We search 10 crystals of three elements for a band gap of 4.65 eV, within 0.10 eV, with one PBEsol0 calculation in the unnamed code per candidate. All crystal structures were relaxed beforehand with PBEsol. Each candidate's mean atomic mass, already known, is listed in the table.

```
candidate  structure  mean atomic mass (u)
ScFeO3           R32                  29.8
Cu5BrCl4      I4/mmm                  53.9
In3Ag5O4          Cm                  79.0
Al4InN5         R-3m                  29.3
Zn3CdTe4       P-4m2                 102.4
Cd2HgS3         P3m1                  86.9
ScGa5N6           R3                  39.8
ZrHfO4        I4_1/a                  55.6
Mg2SeS          P3m1                  39.9
GaAlN2          P3m1                  31.2
```

For crystals of three elements, earlier results indicate that the band gap is mostly smaller where the mean atomic mass is higher. This guides the choice.

The first candidate, Cu5BrCl4, gives 2.79 eV. This is too low, so a crystal with a lower mean atomic mass follows: Al4InN5 (29.3 u), which gives 4.93 eV. Linearly, the last two results point to a mean atomic mass of about 32.5 u. Among the remaining candidates, GaAlN2 (31.2 u) is closest. It gives 4.86 eV. Since the result is too high, we turn to a higher mean atomic mass and take ScGa5N6 (39.8 u). It gives 4.11 eV. The search stopped without a match. A mean atomic mass between 31.2 u and 39.8 u would be expected from the results and the guiding rule, but no candidate left to try falls in that range. The value closest to it was 4.86 eV, obtained for GaAlN2.